The goal is a c-axis phonon-limited resistivity at 300 K of 19.1 μΩ cm, within 2.0 μΩ cm, among 15 crystals of space group I4/mcm. The candidates are calculated one by one with PBEsol in the unnamed code. Earlier calculations already give the Drude plasma energy of each candidate, as listed in the table below.

| candidate | Drude plasma energy (eV) |
|---|---|
| InAu2 | 6.6 |
| VSb2 | 3.2 |
| Na2Au | 5.9 |
| Hf2Al | 3.7 |
| Zr2Ga | 4.0 |
| Hf2Ni | 2.3 |
| CoSn2 | 4.5 |
| Ta2Si | 3.4 |
| Hf2Si | 3.6 |
| In2Pt | 6.6 |
| In2Rh | 6.6 |
| Zr2Si | 3.5 |
| In2Co | 5.4 |
| TaSb2 | 4.3 |
| In2Ni | 6.5 |

For crystals of space group I4/mcm, earlier results suggest that the Drude plasma energy and the c-axis phonon-limited resistivity at 300 K mostly move in opposite directions, so those with a higher Drude plasma energy tend to have a lower c-axis phonon-limited resistivity at 300 K. This guides the choice.

A first calculation for CoSn2 gives a c-axis phonon-limited resistivity at 300 K of 23.6 μΩ cm. Because the result is too high, we choose In2Co next, whose Drude plasma energy of 5.4 eV is higher. Its value is 19.1 μΩ cm. With this result the search is complete, as this crystal is the one we set out to find.